### Finding the strain along [0001] under uniaxial stress that gives AlGaInN3 (P3m1) a set minimum direct gap

Task: find the strain along [0001] under uniaxial stress at which AlGaInN3 (P3m1) has a minimum direct gap of 0.21 eV ± 0.01 eV, using PBEsol in VASP. Runs can be done only at 0, +1.2, +2.4 and +3.6 %.

The first run, at 0 %, gives 0.49 eV. Since the first run, at an extreme setting, came out too high, the search can only move in one direction. +2.4 % is next and yields 0.31 eV. From a straight line through the last two points, the target lies at about +3.7 %. At +3.6 %, the nearest available setting, the run gives 0.21 eV. That meets the target 0.21 eV within the tolerance. Search complete after three runs.